At which share of Y replaced by Ni does the mean nearest-neighbour distance of YAl (CsCl type) come to 2.67 Å, within 0.03 Å? PBEsol calculations in Quantum ESPRESSO 7.5 were used to find out. The calculations could be set up at 0, 25, 50, 75 and 100 % and at no other settings.

The search started at 50 %, which gave 2.82 Å.

Too high. A further run at 75 % was made to establish the direction and returned 2.67 Å.

That value lay within the tolerance, and the search was closed.